Which of 9 crystals of three elements had a minimum direct gap of 1.78 eV, within 0.10 eV? The minimum direct gap was calculated for one candidate at a time with PBEsol in VASP.

Previous calculations supplied the starting point, namely the formation energy of each candidate, listed here.

```
candidate  structure  formation energy (eV/atom)
Ag2TeO3         C2/m                     -0.4995
La2Si2O7       Fd-3m                     -3.0172
KAg2Cl3         Immm                     -0.9134
Mg5Te4Se         I-4                     -0.8948
ZrHfO4       P-42_1m                     -3.5623
ZnGeO2        Pmc2_1                     -1.3167
Ge3SnO8           P2                     -1.7342
Zn3TeS2        I-4m2                     -0.6233
InBiS3        P2_1/m                     -0.4791
```

Previous calculations on crystals of three elements had shown a tendency for the minimum direct gap to be smaller when the formation energy was higher. That tendency guided which candidate came next. First came La2Si2O7, and its minimum direct gap turned out to be 4.08 eV. The value was too high, pointing to a higher formation energy. The next candidate, Zn3TeS2 with -0.6233 eV/atom, gave 1.12 eV. Fitting a straight line to the two latest results gave a formation energy of about -1.1571 eV/atom. The nearest remaining candidate, ZnGeO2 with -1.3167 eV/atom, yielded 2.14 eV. A linear estimate from the last two results pointed to a formation energy of roughly -1.0720 eV/atom. The closest candidate left was KAg2Cl3 (-0.9134 eV/atom), which gave 1.50 eV. Here the trail went cold. The wanted crystal, going by the results and the rule that had shaped the search, needed a formation energy between -1.3167 eV/atom and -0.9134 eV/atom. Every candidate still waiting to be tried fell outside those bounds. Of all the crystals computed, KAg2Cl3's value of 1.50 eV had been the closest.